Among 10 crystals of two elements, we look for one whose Debye temperature is 242.36 K, give or take 10.00 K, using MACE-MPA-0 in MACE to calculate one candidate after another.

Earlier calculations give the mean nearest-neighbour distance of each candidate, as listed below.

```
candidate     structure  mean nearest-neighbour distance (Å)
LaP           rock salt                               3.0287
Nb15Sn            Pm-3m                               2.8494
AlB2             P6/mmm                               1.9380
TaC           rock salt                               2.2349
V2W         cubic Laves                               2.6210
HfRu          CsCl type                               2.8095
Ir2Sb      antifluorite                               2.6141
Mn2Fe5             R-3m                               2.4560
Fe3W              Fm-3m                               2.5267
Ga3Au              Amm2                               2.7300
```

Among crystals of two elements, a larger mean nearest-neighbour distance has mostly gone with a lower Debye temperature in earlier results, and the search uses this to pick candidates. Calculated first, Mn2Fe5 yields a Debye temperature of 400.00 K. Since the result is too high, the search turns to Ga3Au, whose mean nearest-neighbour distance is larger at 2.7300 Å. Its result is 116.06 K. The last two results, taken along a straight line, suggest a mean nearest-neighbour distance of about 2.6081 Å. Among the remaining candidates, Ir2Sb with 2.6141 Å lies closest. Its result is 241.56 K. That matches the target of 242.36 K within the tolerance, so the search ends with this crystal.